Tuning the electron affinity of AlN (wurtzite) by thickness of a film with (10-10) faces

The aim was to find the thickness of a film with (10-10) faces at which the electron affinity of AlN (wurtzite) reached 3.17 eV, within 0.01 eV. This was done with LDA calculations in GPAW. Runs were possible at 5.4, 10.7, 16.1 and 21.4 Å and at no intermediate or further settings.

The first run, at 21.4 Å, gave 3.06 eV. Since the first run was at the limit of the range and gave too low a value, every remaining candidate lay on one side of it. The following run used 16.1 Å and returned 3.08 eV. The last step had gone the right way but not far enough, so the next run was made further on, at 10.7 Å. It gave 3.17 eV. That value was close enough to 3.17 eV, and no further runs were made. In total the search took three runs.